The change in volume per atom of CuBiAsCl (R3m) should come to -7.506 %, give or take 0.400 %. We vary the pressure and compute the change in volume per atom with MACE-MPA-0+D3(BJ) in MACE. The search is limited to 1, 2, 3 and 4 GPa. Runs at other settings are not possible.

A first calculation at 1 GPa returns -4.782 %. The first run used an end setting and gave a value that was too high. Only settings on one side remain. The next is 3 GPa, which gives -10.099 %. The linear estimate is about 2.0 GPa. We use 2 GPa, the nearest setting, and obtain -7.748 %. That is close enough to -7.506 %. The search stops after three runs.